## BP (zinc blende): finding the pressure that gives the wanted lattice parameter a

Our target is a lattice parameter a of 4.4875 Å for BP (zinc blende), within 0.0080 Å. We vary the pressure and calculate each setting with PBE in SIESTA 5.4.2. We restrict the search to 0, 5, 10 and 20 GPa, since the setup allows runs at these settings only.

We start at 0 GPa and get 4.5784 Å. The current value is too high, and pressure usually shortens the lattice parameters. The next run therefore uses 5 GPa and returns 4.5331 Å. A linear estimate from the last two runs puts the target near 10.0 GPa. We run the nearest available setting, 10 GPa, and get 4.4919 Å. The result matches 4.4875 Å within the tolerance, and the search stops after three runs.